Search for a target transverse speed of sound among crystals of space group R3m

The target was a transverse speed of sound of 2.41 km/s, within 0.10 km/s, and the candidates were 13 crystals of space group R3m. I calculated them one at a time with SevenNet-0 in SevenNet. Each candidate's mean atomic mass was known in advance and is given here.

| candidate | mean atomic mass (u) |
|---|---|
| TiSiC2 | 25 |
| Sc2AlGa2N5 | 33 |
| YAlO3 | 33 |
| ZnNiTe2 | 95 |
| In2CS | 68 |
| Nb2MnCoSb2 | 91 |
| Ti2FeCoSb2 | 76 |
| MoSn3TeS7 | 67 |
| ZrTaC | 95 |
| ZnGeN2 | 42 |
| ZrHfSeC | 90 |
| Mg4TeSeS2 | 46 |
| Si8Ge5C | 43 |

Earlier results for crystals of space group R3m showed that those with a higher mean atomic mass mostly had a lower transverse speed of sound, so I used that to guide the choice.

1. My first pick was Si8Ge5C, with a result of 3.04 km/s.
2. The result was above the target, so the next candidate needed a higher mean atomic mass. I chose MoSn3TeS7 (67 u), which gave 1.73 km/s.
3. Since the value was too low, I went for Mg4TeSeS2, with a lower mean atomic mass of 46 u. It came out at 2.46 km/s.

With this crystal inside the tolerance, the search was complete after three runs.